### Adjusting biaxial strain in the (0001) plane to reach a target mean nearest-neighbour distance in CrMoN2 (P-3m1)

Calculations at the PBEsol level in VASP are used here to find at which biaxial strain in the (0001) plane the mean nearest-neighbour distance of CrMoN2 (P-3m1) equals 2.062 Å, within 0.001 Å. For now, the runs are limited to the settings -1, 0, +1 and +2 %.

The first run, at -1 %, gives 2.045 Å.

So far the result is too low. It is known that stretching a crystal usually moves its atoms apart. Following this, the search moves to 0 % and obtains 2.053 Å.

Following a linear estimate from the last two results, the target lies near +1.1 %, so the next run is at +1 %. It gives 2.061 Å.

Being within the tolerance, this result concludes the search.